Question: which of 10 crystals of four elements has a formation energy of −0.49 eV/atom, within 0.10 eV/atom? The formation energy is calculated for one candidate at a time with MACE-MPA-0 in MACE 0.3.16. For each candidate, the mean nearest-neighbour distance is already known from earlier calculations:

```
candidate            mean nearest-neighbour distance (Å)
Zn3AlInPt3 (Amm2)                                  2.613
CrAlFeSb (P2_1)                                    2.526
ScAlGa2N4 (Cm)                                     2.057
SrPt2PbO6 (P-6m2)                                  2.194
Ba2SrHf3O9 (P4/mmm)                                2.256
RbTiSeO (Pmm2)                                     2.327
ZrHfCo4Ge4 (Cmmm)                                  2.432
SrCaZr2O6 (Cmmm)                                   2.204
Sc2TiGeO7 (Cm)                                     1.852
TlBiSeO (C2/m)                                     2.670
```

Within crystals of four elements, the mean nearest-neighbour distance and the formation energy have tended to rise together: those with a larger mean nearest-neighbour distance mostly have a higher formation energy. This informs the choice.

Run 1: RbTiSeO, with −1.63 eV/atom. The value is below target. A larger mean nearest-neighbour distance should help, so Zn3AlInPt3 (mean nearest-neighbour distance 2.613 Å) was run next and gives −0.45 eV/atom. Target of −0.49 eV/atom met. This crystal is the one the search was after.